## Which biaxial strain in its plane gives ZrSnTeSe3 (single layer) the wanted mean nearest-neighbour distance

The target is a mean nearest-neighbour distance of 2.712 Å for ZrSnTeSe3 (single layer), within 0.002 Å, and the setting to find is the biaxial strain in its plane. The runs used r2SCAN+rVV10+SOC in the unnamed plane-wave code. Runs are possible only at -1.5, 0, +1.5 and +3 %.

Run one, at 0 %: 2.700 Å. The value so far is too low. Since stretching a crystal usually moves its atoms apart, the next run was +3 %, which gave 2.721 Å. From a straight line through the last two points, the target falls at about +1.7 %. At +1.5 %, the nearest setting, the result is 2.711 Å. That is within the tolerance of the target, so the search ends here.